Calculations with r2SCAN, run in VASP, are used to find the strain along [0001] under uniaxial stress that gives LaLuCO (R3m) a minimum direct gap of 0.559 eV within 0.010 eV. The runs are restricted to the settings -3, -1.5, 0, +1.5 and +3 %. Intermediate values cannot be computed.

At 0 %, the first calculation yields 0.426 eV.

Since the result lies below the target and the direction is not yet known, a second run is made at +1.5 %, giving 0.469 eV.

A straight line through the last two runs reaches the target at about +4.6 %. The nearest setting available is +3 %, which gives 0.557 eV.

This agrees with the target of 0.559 eV within the tolerance. The search stops.